Solution: the biaxial strain in the (11-20) plane needed for a given density of CoCuSn2 (P-3m1)

We look for the biaxial strain in the (11-20) plane that brings the density of CoCuSn2 (P-3m1) to 8.378 g/cm³, allowing a deviation of 0.010 g/cm³. Each run uses PET-OMat-S in UPET. Runs are possible at -2.4, -1.6, -0.8 and 0 % and at no other setting.

The search begins with a run at 0 %, which gives 8.254 g/cm³.

The value so far is too low. Since stretching a crystal usually lowers its density, the next setting to try is -1.6 %, which gives 8.376 g/cm³. No more runs are needed, since this result is within the tolerance of the target.